We seek the pressure at which the band gap of CdS (P6_3mc) reaches 1.095 eV within 0.008 eV, using calculations with PBE in GPAW 26.7.0. The accessible settings are limited to 0, 1.5, 3 and 4.5 GPa.

The calculation at 0 GPa comes first and gives 1.037 eV. With the first run at an end of the range and its value too low, the remaining candidates all lie on one side. 3 GPa comes next and yields 1.145 eV. A linear estimate from the last two runs puts the target at about 1.6 GPa. The nearest setting available is 1.5 GPa, which gives 1.095 eV. This lies within tolerance, so the search stops after three runs.